### A crystal with the wanted band gap among crystals that contain germanium

Question: which of 12 crystals that contain germanium has a band gap of 1.9 eV, within 0.1 eV? The band gap is calculated for one candidate at a time, with PBE in CP2K 2026.2. Before these calculations, all structures had been relaxed using LDA.

The mean atomic mass, already known, is listed for each candidate:

| candidate | structure | mean atomic mass (u) |
|---|---|---|
| HfGeO4 | Cmmm | 53 |
| Zr2Pt2SiGe3 | Pmm2 | 102 |
| ZrGeO4 | P2_1 | 38 |
| Si3GeO8 | C2 | 24 |
| ZrTiGe2O6 | P4mm | 38 |
| Mg2TiGeO6 | R3 | 27 |
| SiGeO4 | I4_1md | 27 |
| Ge5SnN8 | I-4 | 42 |
| ZrSiGe2O8 | Cmm2 | 33 |
| MnCrGe2 | Heusler | 63 |
| Sc2GeTeS3 | Imm2 | 55 |
| CaGeO3 | Pnma | 32 |

For crystals that contain germanium, earlier results link a higher mean atomic mass with a smaller band gap in most cases. Candidates are picked with this in mind.

The first calculation, for MnCrGe2, gives 0.0 eV. The result is below target. Next comes ZrGeO4, whose mean atomic mass is lower at 38 u, and it gives 3.4 eV. On a linear estimate, the required mean atomic mass is about 49 u. The nearest remaining crystal, HfGeO4 with 53 u, gives 1.8 eV. That matches. Search done after three runs.